# A survey of crystals that contain silver in pursuit of a target band gap

Calculations with HSE06 in VASP are used to identify which of 10 crystals that contain silver reaches a band gap of 1.42 eV, within 0.10 eV. The candidates are treated one at a time. The atomic positions and cell shapes come from a prior relaxation at the r2SCAN level.

The candidates are listed below together with their mean atomic mass, which is known beforehand.

| candidate | mean atomic mass (u) |
|---|---|
| TaAg (CsCl type) | 144.41 |
| AlAgO2 (P6_3/mmc) | 41.71 |
| Cu2AgAsS4 (I-4) | 54.77 |
| SrAg2S2 (P-3m1) | 73.50 |
| Ag2GeS3 (Imm2) | 64.09 |
| LaAgO2 (R-3m) | 69.69 |
| CuAgHgGeS4 (Ama2) | 71.61 |
| ZnCuAgSnTe4 (I-4) | 108.24 |
| AgBiTe2 (P4/mmm) | 143.01 |
| Ag5Sn (R32) | 109.68 |

Earlier results for crystals that contain silver show that those with a higher mean atomic mass mostly have a smaller band gap, and this guides the choice among the candidates.

Beginning with SrAg2S2, the band gap is found to be 1.87 eV.

Since the value is too high, the next candidate should have a higher mean atomic mass. Ag5Sn, with 109.68 u, gives 0.00 eV.

The result falls short of the target, and the search turns to a lower mean atomic mass. The choice is ZnCuAgSnTe4, at 108.24 u, which yields 0.45 eV.

No crystal emerged from this search. According to the results and the rule that steered it, the crystal in question ought to have a mean atomic mass of between 73.50 u and 108.24 u, but none of the candidates still untried lies there. The nearest value, 1.87 eV, belonged to SrAg2S2.